Here it is shown how the pressure can be found at which the volume per atom of Ba2LaRuO6 (R-3) equals 15.440 Å³ to within 0.030 Å³. Each run is a calculation with r2SCAN in VASP 6.6.1. For this question, the settings at which runs can be carried out are 0, 1.5, 3 and 4.5 GPa, and no others.

The first run is made at 0 GPa, and a value of 15.679 Å³ is obtained.

The result obtained so far is too high. This can be corrected by using the fact that pressure lowers the volume per atom. On that basis 1.5 GPa is chosen, giving 15.506 Å³.

The target has not yet been reached, although the last step went the right way. A run further on, at 3 GPa, gives 15.343 Å³.

Settings 1.5 GPa and 3 GPa are neighbours, and their results enclose the target, 15.440 Å³. Neither of them is close enough, so the search ends without a match. The best result, 15.506 Å³, is given by 1.5 GPa. By linear interpolation, the target would be reached at about 2.1 GPa.